This page records a search for the biaxial strain in the (0001) plane that brings the volume per atom of AlPO4 (P6_3mc) to 17.41 Å³ (tolerance 0.05 Å³), using PBE+D4 in CP2K. Runs are possible at -2.4, -1.2, 0, +1.2 and +2.4 % and at no other settings.

I started at +1.2 %, which gives 18.15 Å³. The result so far is too high. Since stretching a crystal usually gives it more volume, I moved to -1.2 %, which gives 17.66 Å³. From a linear estimate over the last two runs, the target should be near -2.4 %. The nearest setting I can use is -2.4 %: 17.41 Å³. That is within the tolerance, so the search ends here.